The question was at which shear strain between [1-100] and [11-20] the mean nearest-neighbour distance of WSeS (P-3m1) reaches 2.440 Å, to within 0.001 Å. I've tried to answer it with PBE+D3(BJ) calculations in GPAW 26.7.0. Bear in mind that the only settings available for runs are 0, +1.5, +3 and +4.5 %.

A first calculation at +4.5 % came out at 2.436 Å. The opening run took the setting at one limit of the range and fell short. Every remaining candidate therefore lay on one side, and +3 % came next, giving 2.441 Å. That falls within the tolerance, so no further runs were needed.